The question was at which biaxial strain in the (110) plane the volume per atom of Ba2ZrTiO6 (Fm-3m) reached 13.87 Å³, within 0.03 Å³. It was answered with PBE calculations in CP2K. Runs were available for -1.6, -0.8, 0, +0.8 and +1.6 %, and only for these.

The search began at 0 %, which gave 14.20 Å³.
It is known that stretching a crystal usually gives it more volume. With the value too high, -1.6 % was chosen next and gave 13.89 Å³.
Since this met the target within the tolerance, the search was complete after two runs.